Goal: find the biaxial strain in the (001) plane at which the mean nearest-neighbour distance of WSnO5 (Pm) equals 1.9289 Å to within 0.0005 Å. Method: SevenNet-l3i5 calculations in SevenNet. Only the following settings can be used in a run: -1.6, -0.8, 0, +0.8 and +1.6 %.

At -1.6 %, the first run gives 1.9183 Å.

At this point the result is too low. It is known that stretching a crystal usually moves its atoms apart. Applying this, the next setting is 0 %, and the run gives 1.9260 Å.

The linear estimate from the last two runs is about +0.60 %. At +0.8 %, the nearest available setting, the result is 1.9280 Å.

Continuing in the same direction, we run at +1.6 %. The result is 1.9303 Å.

The search ends without a match. The target of 1.9289 Å lies between the results for the neighbouring settings +0.8 % and +1.6 %, but neither result is within the tolerance. The closer of the two is +0.8 %, with 1.9280 Å. A straight line between the two results reaches the target at about +1.11 %.